Adjusting number of layers to reach a target band gap in WS2 (R3m)

For WS2 (R3m), the question is which number of layers gives a band gap of 1.88 eV, with a tolerance of 0.05 eV. The runs use LDA in FLEUR. Structural relaxation was done beforehand with PBE+D3(BJ), a different method from that of the calculations themselves. Calculations are available only at 1, 2, 3 and 5 layers.

At 3 layers, the first calculation gives 1.07 eV. The value is too low, and a single run does not tell which direction to take, so a second run follows at 5 layers, giving 0.86 eV. The last step went the wrong way, so the next run is at 2 layers, on the other side. It gives 1.30 eV. The last step went the right way but not far enough, so the next run is at 1 layer, further on. It gives 1.91 eV. Since the value is now within the tolerance, no further runs are needed. The search took four runs in all.